This section identifies a crystal among 10 crystals that contain nitrogen whose bulk modulus equals 151.46 GPa within 8.00 GPa. Each candidate is calculated in turn with PBEsol in VASP 6.6.1. The following table collects the volume per atom of each candidate as obtained in earlier calculations.

| candidate | structure | volume per atom (Å³) |
|---|---|---|
| Sc2GaInN4 | R-3m | 11.10 |
| Sc2SN | P4/mmm | 14.20 |
| Ga3BP3N | Amm2 | 15.51 |
| BaSrIN | R3m | 28.50 |
| AlGa2N3 | Immm | 9.05 |
| HfMoN2 | P-3m1 | 10.67 |
| ZrHfN2O | I4mm | 17.28 |
| Na3P2NO6 | Imm2 | 14.74 |
| In4AsP2N | R3m | 23.43 |
| Zr3Si3N8 | R3 | 11.66 |

The choice of candidates follows a trend seen in earlier results for crystals that contain nitrogen. In these, a larger volume per atom usually comes with a lower bulk modulus. Ga3BP3N comes first, with a calculated bulk modulus of 116.31 GPa. The result lies below the target, which points to Zr3Si3N8 with its smaller volume per atom of 11.66 Å³. It yields 159.07 GPa. This crystal fulfils the criterion, which concludes the search.